What strain along [010] under uniaxial stress brings the volume per atom of TiSn2Se6 (C2/m) to 23.89 Å³, within 0.01 Å³? This was settled by calculations with PBE+D3(BJ), using VASP 6.6.1. Runs can only be carried out at the following settings: -1.5, -1, -0.5 and 0 %.

At 0 %, the first run gave 23.93 Å³.
It is known that stretching a crystal usually gives it more volume. With the current value too high, the search was therefore moved to −1 %, where 23.86 Å³ was found.
A linear estimate from the last two runs puts the target at about −0.57 %, so the nearest setting available, −0.5 %, was used next. It gave 23.89 Å³.
With this result the target of 23.89 Å³ is reached within the tolerance, and the search was ended after three runs.